Among 10 point defects in crystals that contain tellurium, we searched for one with a substitution energy of 0.294 eV to within 0.040 eV. Each candidate was calculated in turn with PBE+D3(BJ) as implemented in CP2K. For each candidate, the change in volume per atom has been calculated previously. The values are collected below.

| candidate | crystal structure | defect | change in volume (%) |
|---|---|---|---|
| Sb4Te5Se | R-3m | Pb-doped, cell of 30 atoms | 0.3 |
| Hg2TeS | P3m1 | Ag-doped, cell of 36 atoms | -1.1 |
| In2BiSbTe6 | Cm | Pb-doped, cell of 30 atoms | 0.4 |
| Cd4TeSe2S | P3m1 | Hg-doped, cell of 32 atoms | 0.2 |
| BiSb3Te5S | R3m | Se-doped, cell of 40 atoms | -0.7 |
| ZnCd2HgTe4 | I-4 | Bi-doped, cell of 32 atoms | 2.4 |
| Te | P3_121 | As-doped, cell of 27 atoms | -1.8 |
| Cd2TeSe | P3m1 | S-doped, cell of 36 atoms | -0.7 |
| AlCuTe2 | I-42d | Zn-doped, cell of 32 atoms | -0.2 |
| Zn2HgTe2Se | I-4m2 | Li-doped, cell of 30 atoms | -2.0 |

The search is guided by a trend seen in earlier results for point defects in crystals that contain tellurium. In these, a larger change in volume per atom is mostly accompanied by a higher substitution energy. For the first candidate, Hg-doped Cd4TeSe2S, the substitution energy came out as 0.893 eV. The value was too high. The next candidate, Se-doped BiSb3Te5S, has a smaller change in volume per atom of -0.7 %, and it gave -0.145 eV. From the last two results, a linear estimate puts the target at a change in volume per atom of roughly -0.3 %. Among those left, Zn-doped AlCuTe2 is nearest with -0.2 %. It yielded 0.319 eV. It is therefore the crystal that was looked for. The search required three runs.